At which biaxial strain in the (0001) plane does the density of MgZnO2 (R-3m) come to 5.26 g/cm³, within 0.01 g/cm³? We find out with PBE in VASP 6.6.1. Only a fixed set of settings is available: -2, -1, 0, +1 and +2 %.

The first run, at -1 %, gives 5.18 g/cm³. Physics points the way here: stretching a crystal usually lowers its density. With the value too low, we pick -2 %. The result is 5.26 g/cm³. That is close enough to 5.26 g/cm³, and we stop here after two runs.